Among 9 crystals that contain platinum, one with a density of states near the Fermi level of 0.27 states/eV per atom within 0.04 states/eV per atom is sought. The calculations use HSE06 in the unnamed code, one candidate at a time. The crystal structures used here had been relaxed beforehand with r2SCAN. Below, each candidate is listed with its known mean atomic mass.

\begin{tabular}{lrr}
\hline
candidate & structure & mean atomic mass (u) \\
\hline
Pt3Rh & Cu3Au type & 172.04 \\
PtAs & NiAs type & 135.00 \\
Pt4B & R-3m & 158.23 \\
TaPt & P4/mmm & 188.01 \\
Pd2Pt7 & P-31m & 175.38 \\
BaPtSi3 & I4mm & 83.33 \\
Al6NiCuPt2 & P3m1 & 67.43 \\
PtSi & Pnma & 111.58 \\
PdPt & R-3m & 150.75 \\
\hline
\end{tabular}

For crystals that contain platinum, earlier results indicate that density of states near the Fermi level is mostly higher where mean atomic mass is higher. The search uses this to pick candidates.

For the first candidate, Pd2Pt7, the density of states near the Fermi level comes out at 1.38 states/eV per atom. Too high. Next is BaPtSi3, whose mean atomic mass of 83.33 u is lower, with a result of 0.29 states/eV per atom. With this result the crystal that was looked for has been found.